# Selenium-doped crystals screened for change in volume per atom

I used MACE-MPA-0 in MACE 0.3.16 to find which of 11 selenium-doped crystals reaches a change in volume per atom of -1.1 %. The tolerance was 0.2 %, and each run covered one candidate.

Earlier calculations give the distance to the site's neighbours of each candidate. Here they are:

| candidate | crystal structure | defect | mean distance to neighbours (Å) |
|---|---|---|---|
| LiBr | I4/mmm | Se-doped, +2% biaxial strain in the (001) plane, cell of 32 atoms | 2.56 |
| Al5GaP6 | C222 | Se-doped, cell of 24 atoms | 2.54 |
| In7Sb2As5 | C2/m | Se-doped, cell of 28 atoms | 2.92 |
| LiCl | wurtzite | Se-doped, cell of 36 atoms | 2.48 |
| TaWCN | Pmm2 | Se-doped, cell of 32 atoms | 2.41 |
| Ta2N | CdI2 type | Se-doped, cell of 27 atoms | 2.42 |
| BaCu2O2 | I4_1/amd | Se-doped, cell of 30 atoms | 2.24 |
| In2SbP | R3m | Se-doped, cell of 28 atoms | 2.77 |
| AlN | wurtzite | Se-doped, +0.75% biaxial strain in the (0001) plane, cell of 36 atoms | 2.30 |
| NbP | I4_1md | Se-doped, cell of 36 atoms | 2.57 |
| Cu3BiS3 | P2_12_12_1 | Se-doped, cell of 28 atoms | 2.53 |

The choice was guided by earlier results for selenium-doped crystals. In those, a larger distance to the site's neighbours mostly came with a smaller change in volume per atom.

I started with Se-doped TaWCN, which gives 3.8 %. That is too high. So the next candidate has a larger distance to the site's neighbours: Se-doped In7Sb2As5, at 2.92 Å. It gives -1.2 %. That settles it, after two runs in total.